Which of 12 crystals that contain platinum has a mean nearest-neighbour distance of 2.526 Å, within 0.010 Å? To answer this, we run PBEsol calculations in VASP, one candidate at a time.

Each candidate comes with a known mean atomic mass, listed in the table below.

```
candidate   structure  mean atomic mass (u)
FeCo2Pt          C2/m                  92.2
Pt3W           I4/mmm                 192.3
Al4CoPtIr2       Cmmm                  93.3
FeCoNiPt         Imm2                  92.1
AgAu3Pt            P1                 178.8
CuAgPt           P3m1                 122.2
Nb3Pt4         I4/mmm                 151.3
MgGa3Pt          I4mm                  85.7
Fe3Co2Pt       P4/mmm                  80.1
CuAgPt2       Heusler                 140.4
Al2GaPt2         P3m1                 102.8
HfPt4Si3           Pm                 130.4
```

For crystals that contain platinum, earlier results link a higher mean atomic mass to a larger mean nearest-neighbour distance in most cases, and this guides the choice.

The search opens with AgAu3Pt, which gives 2.818 Å.

Because the result is too high, we move to a lower mean atomic mass and choose FeCoNiPt (92.1 u). Its result is 2.510 Å.

From a linear estimate based on the last two results, we expect the target near a mean atomic mass of 96.6 u. The nearest remaining candidate is Al4CoPtIr2, at 93.3 u, which yields 2.533 Å.

The search stops here, after three runs, because this crystal meets the target closely enough.